Target: a minimum direct gap of 1.01 eV ± 0.05 eV, among 9 crystals of space group P-4m2. Each minimum direct gap is calculated individually with MS2 in GPAW. Structures come from an earlier relaxation with PBE. For all candidates, the mean atomic mass is known in advance:

| candidate | mean atomic mass (u) |
|---|---|
| MgZnO2 | 30 |
| GeSiC2 | 31 |
| SiSnC2 | 43 |
| InAlSb2 | 96 |
| AlInP2 | 51 |
| SiPbC2 | 65 |
| Cd2SeS | 84 |
| Ga2AsP | 61 |
| AlInAs2 | 73 |

For crystals of space group P-4m2, earlier results link a higher mean atomic mass to a smaller minimum direct gap in most cases. This trend guides which candidate is tried next.

Starting with AlInP2, we obtain a minimum direct gap of 2.11 eV.

Too high. The next candidate, InAlSb2, has a higher mean atomic mass of 96 u and gives 0.76 eV.

The last two results, on a straight line, reach the target at a mean atomic mass of about 88 u. We take Cd2SeS (84 u), the nearest remaining, and get 1.03 eV.

It is the crystal that was looked for, found after three runs.